## Setting the minimum direct gap of Y6ScInN8 (C2/m) by shear strain between [001] and [010]

This search uses LDA in SIESTA to find out at which shear strain between [001] and [010] the minimum direct gap of Y6ScInN8 (C2/m) comes to 0.575 eV, within 0.005 eV. For the record, PBE was used to relax the crystal structures before these values were calculated. The available settings are limited to 0, +1.8, +3.6 and +5.4 %.

At 0 %, the first result is 0.667 eV. Run one used an extreme setting, and its value was too high. That leaves settings on one side only, and +1.8 % comes next, giving 0.636 eV. Using a straight line through the two latest runs, the estimate is about +5.3 %. The nearest setting available is +5.4 %. Result: 0.573 eV. This is close enough to 0.575 eV, and the search ends.

Below is a summary of all runs, in the same order in which they were carried out.

| strain (%) | minimum direct gap (eV) |
|---|---|
| 0 | 0.667 |
| 1.8 | 0.636 |
| 5.4 | 0.573 |